I used HSE06@PBE in GPAW to find which of 9 crystals of space group Pm reaches a minimum direct gap of 2.160 eV. The tolerance was 0.090 eV, and each run covered one candidate. Before these calculations, the structures were relaxed with PBE. For all candidates, the mean atomic mass is known beforehand:

| candidate | mean atomic mass (u) |
|---|---|
| KNaH2S2 | 21 |
| BaCa7Zn4S12 | 44 |
| Cd3HgSe2S2 | 95 |
| Na2SbH2Cl | 34 |
| Mg2ZnCdTe4 | 92 |
| Mg2ZnCdS4 | 44 |
| Mg2ZnCdSe4 | 68 |
| BeCd2HgSe4 | 94 |
| Si7SnC8 | 26 |

For crystals of space group Pm, earlier results link the two properties in opposite directions. Those with a higher mean atomic mass mostly have a smaller minimum direct gap. I picked candidates on that basis. BaCa7Zn4S12 came first. Its minimum direct gap is 3.485 eV. The result is above the target. I moved to a crystal with a higher mean atomic mass, Mg2ZnCdTe4 with 92 u. It comes out at 2.155 eV. This is the one. The search among the crystals stops here.